I want to know at what biaxial strain in the (001) plane the density of MnFe2Co2Ni7 (Pmmm) comes to 8.602 g/cm³, within 0.010 g/cm³, and I determine this from PBE calculations run in VASP. Runs are available only at -3, -2, -1 and 0 %.

Starting point: -1 %, with a result of 8.674 g/cm³. It is known that stretching a crystal usually lowers its density. The value I have is too high, so I stepped to 0 % on the appropriate side and obtained 8.602 g/cm³. That meets the target within tolerance. I ended the search after two runs.